Identifying a crystal with a required mean nearest-neighbour distance among crystals that contain magnesium

We sought, among 10 crystals that contain magnesium, a crystal with a mean nearest-neighbour distance of 2.0755 Å, within 0.0400 Å. The mean nearest-neighbour distance was calculated for one candidate at a time with r2SCAN-L in VASP. The following table gives the known mean atomic mass for every candidate.

| candidate | structure | mean atomic mass (u) |
|---|---|---|
| MgCdSe2 | P-3m1 | 73.66 |
| MgScZn2 | Heusler | 50.01 |
| Mg2InCuS4 | I-42m | 44.40 |
| Y3Mg2Sn | P-3m1 | 72.34 |
| MgCdTe2 | P-3m1 | 97.98 |
| MgSe | R3m | 51.64 |
| MgSc2O4 | R3m | 25.46 |
| Mg2SeS | R-3m | 39.91 |
| MgHfN2 | P3m1 | 57.70 |
| Mg3CuO4 | Pm-3m | 25.06 |

Earlier results for crystals that contain magnesium show that those with a higher mean atomic mass mostly have a larger mean nearest-neighbour distance, and this trend was used to guide the choice of candidates. We began with MgCdSe2, obtaining a mean nearest-neighbour distance of 2.7867 Å. Being above the target, this result points to a lower mean atomic mass. Mg2SeS, with 39.91 u, was therefore calculated next and gives 2.6374 Å. The value lies above the target. The next candidate, Mg3CuO4, has a lower mean atomic mass of 25.06 u and yields 2.0992 Å. This crystal meets the requirement, and no further candidates were examined.